**Finding the strain along [11-20] under uniaxial stress that gives TiCr3Al2C2 (P3m1) a wanted transverse strain**

The task: find the strain along [11-20] under uniaxial stress at which TiCr3Al2C2 (P3m1) has a transverse strain of 0.523 %, to within 0.050 %. Each run is a PBEsol calculation in Quantum ESPRESSO. Keep in mind that runs can be done at -2.4, -1.2, +1.2 and +2.4 % and nowhere in between.

At +2.4 %, the first result is -0.511 %.

The value is too low. Since a crystal that is stretched in one direction usually shrinks across it, the next setting to try is -1.2 %, which gives 0.252 %.

A linear estimate from the last two runs points to about -2.5 %, so we run at -2.4 %, the closest setting, and get 0.508 %.

The result is within the tolerance, so no more runs are needed. The search took three runs.

The runs described above appear below in the same order as they were made.

```
strain (%)	transverse strain (%)
2.4	-0.511
-1.2	0.252
-2.4	0.508
```